We asked at which thickness of a film with (10-10) faces the surface energy of Zr2InC (P6_3/mmc) reaches 2.22 J/m², to within 0.01 J/m², and answered this with PBEsol calculations in VASP 6.6.1. Only the settings 5.8, 8.7, 11.5 and 14.4 Å are accessible in these calculations.

The first run, at 14.4 Å, gives 2.38 J/m². Because the first run was made at an extreme setting and its value came out too high, the search can move in one direction only. With 11.5 Å, the result is 2.37 J/m². This moved toward the target but fell short of it. Going further, to 5.8 Å, gives 2.22 J/m². The result falls within the tolerance, which completes the search after three runs.

To make the procedure easier to follow, the runs described above are listed here in the order they were made.

| thickness (Å) | surface energy (J/m²) |
|---|---|
| 14.4 | 2.38 |
| 11.5 | 2.37 |
| 5.8 | 2.22 |